10 crystals of space group Im-3m are candidates. Goal: longitudinal speed of sound 8.396 km/s within 0.200 km/s. The longitudinal speed of sound of each is computed in turn with PET-MAD-S 1.6 in UPET 0.3.1.

For each candidate the mean atomic mass is known in advance:

| candidate | mean atomic mass (u) |
|---|---|
| Ti3W5 | 132.9 |
| V3W5 | 134.0 |
| Al4Rh3Ru | 64.7 |
| Cs3RbCl4 | 78.2 |
| La4Mg3Zn | 86.7 |
| Cs3RbBr4 | 100.5 |
| Cs3RbI4 | 124.0 |
| Al4RhRu3 | 64.3 |
| NbV3Rh12 | 92.5 |
| Al3GaF12 | 23.7 |

For crystals of space group Im-3m, earlier results indicate that longitudinal speeds of sound mostly fall as mean atomic masses rise. Candidates are chosen accordingly.

1. First candidate: V3W5. Its longitudinal speed of sound is 4.774 km/s.
2. The value is too low. Cs3RbCl4, with a lower mean atomic mass of 78.2 u, comes next and gives 2.996 km/s.
3. Against the rule of thumb, Cs3RbCl4 lies further from the target. So mean atomic mass does not decide alone. The search goes on. Since the result is too low, the next candidate has a lower mean atomic mass. Al4RhRu3 (64.3 u) gives 6.620 km/s.
4. Below target. Al3GaF12, whose mean atomic mass is lower at 23.7 u, gives 8.374 km/s.

This crystal matches the target of 8.396 km/s. The search ends after four runs.